The task is to find the biaxial strain in the (0001) plane at which Ni3Pb2S2 (R-3m) has a strain normal to the plane of 0.898 %. A deviation of 0.200 % is allowed. Each run is a calculation with PBEsol, done in GPAW. Only the following settings can be computed: -2, -1, +1 and +2 %.

We start at +2 %. The result is -1.557 %. We have a value that is too low. It is known that a crystal that is stretched in a plane usually gets thinner across it. This points to +1 % as the next setting. That run gives -0.777 %. A linear estimate from the last two runs gives about -1.1 %. The nearest available setting is -1 %. There we get 0.870 %. This is within the tolerance, so the search ends.